I looked for the biaxial strain in the (110) plane that brings the density of GaAlP2 (P-4m2) to 3.156 g/cm³, within 0.007 g/cm³, using rSCAN in GPAW 26.7.0. The calculations can only be done at -1.2, 0, +1.2 and +2.4 %. Any answer has to come from that set.

First run: 0 %, giving 3.211 g/cm³. The value so far is too high. Since stretching a crystal usually lowers its density, the next setting to try is +1.2 %, which gave 3.171 g/cm³. That moved the right way but not far enough, so the next run is further on, at +2.4 %. It gives 3.134 g/cm³. So the search ends without a match. The results for +1.2 % and +2.4 % bracket 3.156 g/cm³, but both are outside the tolerance. The nearest is +1.2 % at 3.171 g/cm³, and a linear interpolation suggests the target would be reached at about +1.7 %.